The aim is to find, among 12 antimony-doped crystals, one with a change in volume per atom of 0.920 % within 0.100 %. Candidates are calculated one at a time with PET-OMAD-S in UPET. Values of distance to the site's neighbours from prior calculations are available for all candidates:

```
candidate	crystal structure	defect	mean distance to neighbours (Å)
PtSn2	fluorite	Sb-doped, cell of 24 atoms	2.8158
LiRh2Si2	P4/mbm	Sb-doped, cell of 30 atoms	2.7029
Ta3CN2	P-6m2	Sb-doped, cell of 24 atoms	2.3792
KBi2	cubic Laves	Sb-doped, cell of 24 atoms	3.3031
Pb4TeSe3	Cmmm	Sb-doped, cell of 32 atoms	3.0801
PtS	P4_2/m	Sb-doped, cell of 32 atoms	2.6269
Mg2Si	antifluorite	Sb-doped, cell of 48 atoms	2.7895
TiS2	I4_1/amd	Sb-doped, cell of 24 atoms	2.5679
Si2GeC	Cm	Sb-doped, cell of 32 atoms	2.4918
HgZnTe2	I-42d	Sb-doped, cell of 32 atoms	2.6353
Si2GeSn	P3m1	Sb-doped, cell of 32 atoms	2.6569
CsBi2	cubic Laves	Sb-doped, cell of 24 atoms	3.3650
```

Earlier results for antimony-doped crystals show that those with a larger distance to the site's neighbours mostly have a smaller change in volume per atom. This guides the choice of candidates.

1. First, Sb-doped LiRh2Si2 is calculated, giving 3.019 %.
2. The value lies above the target. The next candidate has a larger distance to the site's neighbours: Sb-doped Pb4TeSe3, at 3.0801 Å, which gives -0.400 %.
3. Since the result is too low, Sb-doped PtSn2 is chosen next for its smaller distance to the site's neighbours of 2.8158 Å. The result is 0.462 %.
4. The result falls short of the target, so the search turns to a smaller distance to the site's neighbours. With Sb-doped Mg2Si, whose distance to the site's neighbours is 2.7895 Å, the value is 0.902 %.

This lies within the tolerance of the target, and the crystal is the one looked for. The search ends after four runs.